**Dependence of the lattice parameter a of SiGe7 (Cm) on the pressure and choice of a working point**

Target: a lattice parameter a of 14.81 Å for SiGe7 (Cm), within 0.01 Å, reached by adjusting the pressure. Method: r2SCAN, in VASP. The possible settings for a run are limited to 0, 1, 2 and 4 GPa, so the answer has to be found among these values.

The first run, at 4 GPa, gives 14.59 Å.

The value so far is too low. Since pressure usually shortens the lattice parameters, the next run moves to 1 GPa, which gives 14.76 Å.

The last two runs, joined by a straight line, point to roughly 0.1 GPa. The closest setting that can be used is 0 GPa, and it yields 14.82 Å.

The result lies close enough to the target of 14.81 Å, and the search stops after three runs.